Searching crystals of three elements for a given mean nearest-neighbour distance

For 16 crystals of three elements I look for a mean nearest-neighbour distance of 2.3531 Å, allowing 0.0300 Å. The mean nearest-neighbour distance is calculated in UPET with PET-OMat-S, one candidate after another.

Each candidate's mean atomic mass is given below. These values are known before the search starts.

```
candidate     structure  mean atomic mass (u)
BaSnF6              R-3                  46.3
Zn6SeS5           P-4m2                  52.6
Mg2MoB6          P6/mmm                  23.3
SiC5N8             R-3m                  14.3
Ga2Ni6P           P-62m                  58.1
NbMnC2             Amm2                  43.0
CoCu2Ag            P2/m                  73.5
ZrHfO4             R-3m                  55.6
Al7BN8               Pm                  19.5
CaAgAs         P6_3/mmc                  74.3
VNiSi      half-Heusler                  45.9
Ta2Nb4C3           C2/m                  85.5
KVS2                R3m                  38.5
AlCuIr             Pmmm                  94.2
HfVO4            Pmc2_1                  48.9
HfTiO4             Pmmn                  48.4
```

In earlier results for crystals of three elements, crystals with a higher mean atomic mass mostly had a larger mean nearest-neighbour distance. I rely on this when picking the next candidate.

For CaAgAs, the first candidate, the result is 2.8154 Å. The value exceeds the target. Next comes VNiSi, with a lower mean atomic mass of 45.9 u, and it gives 2.3684 Å. This crystal meets the target of 2.3531 Å, so the search ends here.